### Finding the biaxial strain in the (001) plane at which Ti3VO8 (Cm) reaches a wanted strain normal to the plane

I search for the biaxial strain in the (001) plane at which the strain normal to the plane of Ti3VO8 (Cm) comes to 0.43 %, accepting a deviation of 0.10 %. Each run is a PBE calculation in the unnamed plane-wave code. I can only carry out calculations at -1, -0.5, +0.5 and +1 % and at no other setting.

Starting at +0.5 %, I get -0.43 %. With the value too low, I use the fact that a crystal that is stretched in a plane usually gets thinner across it and pick -0.5 % next. This gives 0.46 %. That is close enough to the target of 0.43 %, and I stop.